Search among 11 crystals that contain aluminium for an estimated Vickers hardness of 4.87 GPa, within 0.10 GPa. Each estimated Vickers hardness is calculated separately, with PBEsol in VASP.

Earlier calculations give the mean nearest-neighbour distance of each candidate:

| candidate | structure | mean nearest-neighbour distance (Å) |
|---|---|---|
| AlGa2In2As5 | R3m | 2.488 |
| AlGaPN | Pmn2_1 | 2.024 |
| Al4GaSb5 | I-4 | 2.661 |
| AlIn3As4 | I-42m | 2.531 |
| Al3GaP4 | P-43m | 2.365 |
| Al3Ga3Sb5As | P3m1 | 2.603 |
| Al2GaAs3 | I-4m2 | 2.458 |
| Al2GaInSb4 | P3m1 | 2.685 |
| Al4SbAs3 | R3m | 2.482 |
| AlGa3InP5 | R3m | 2.370 |
| AlGaIn2As2P2 | Fmm2 | 2.449 |

The choice rests on earlier results for crystals that contain aluminium. In these, the estimated Vickers hardness mostly falls as the mean nearest-neighbour distance rises.

The search begins with Al4GaSb5, whose estimated Vickers hardness is 4.41 GPa. The value falls short. The choice moves to a smaller mean nearest-neighbour distance: Al3Ga3Sb5As, at 2.603 Å. It gives 4.54 GPa. Draw a straight line through the last two results. The target falls at a mean nearest-neighbour distance of roughly 2.456 Å. Next: Al2GaAs3, with 2.458 Å. It gives 6.13 GPa. By a linear estimate the target lies at a mean nearest-neighbour distance near 2.573 Å. Among those left, AlIn3As4 is closest (2.531 Å). Its result: 4.45 GPa. The last two results define a straight line. It meets the target near a mean nearest-neighbour distance of 2.513 Å. Closest left: AlGa2In2As5, at 2.488 Å, giving 4.89 GPa. That is close enough to 4.87 GPa. This crystal is the answer.